The aim is to find the strain along [100] under uniaxial stress at which Ti3NbO8 (C2/m) has a transverse strain of 0.9 %, within 0.1 %. Each run is a PBE calculation in Quantum ESPRESSO. The available settings are -2.4, -1.2, +1.2 and +2.4 %, and runs at any other setting are not possible.

A first calculation at +2.4 % yields -0.9 %. Value too low. The correction follows from the fact that a crystal that is stretched in one direction usually shrinks across it, so +1.2 % is run next and gives -0.4 %. A linear estimate from the last two runs puts the target near -1.9 %. The next run is at -2.4 %, the closest setting available, and gives 0.9 %. This is within the tolerance, and the search ends after three runs.